This memo covers a search through 11 crystals with the rock-salt structure for a band gap of 2.499 eV, with a tolerance of 0.200 eV. I run G0W0@LDA calculations in ABINIT on one candidate at a time. Before these calculations, all structures had been relaxed with r2SCAN. I start from the mean atomic mass, which is available for all candidates:

```
candidate,mean atomic mass (u)
KI,83.00
KCl,37.27
SrO,51.81
LiI,66.92
KBr,59.50
BaO,76.66
BaTe,132.47
RbI,106.18
PbSe,143.09
NaI,74.95
RbCl,60.46
```

Earlier results for crystals with the rock-salt structure show that those with a higher mean atomic mass mostly have a smaller band gap. This relation guides the choice among the candidates.

Starting with KCl, I obtain a band gap of 8.119 eV. Above the target, so next comes RbI, whose mean atomic mass is higher at 106.18 u. It gives 5.868 eV. The value lies above the target, which points to a higher mean atomic mass. The next candidate is PbSe, with 143.09 u, and it yields 0.434 eV. From the last two runs, a straight line reaches the target at a mean atomic mass of about 129.06 u. I took BaTe (132.47 u), the nearest one left, and got 2.480 eV. That matches the target of 2.499 eV, and the search ends after four runs.